The aim was to find the biaxial strain in the (001) plane that brings the density of LaNbPb2O6 (Amm2) to 6.629 g/cm³, within 0.006 g/cm³. The calculations used PBE in VASP 6.6.1. Runs can be performed at -1.5, -0.75, 0, +0.75 and +1.5 %, and at no other setting.

We started at 0 % and obtained 6.599 g/cm³. So far the result is too low. It is known that stretching a crystal usually lowers its density. The search therefore moves to -1.5 %. There the value is 6.660 g/cm³. The last two runs define a straight line that meets the target at roughly -0.74 %. The nearest setting we could use was -0.75 %, and it gave 6.629 g/cm³. This meets the tolerance. In total, the search required three runs.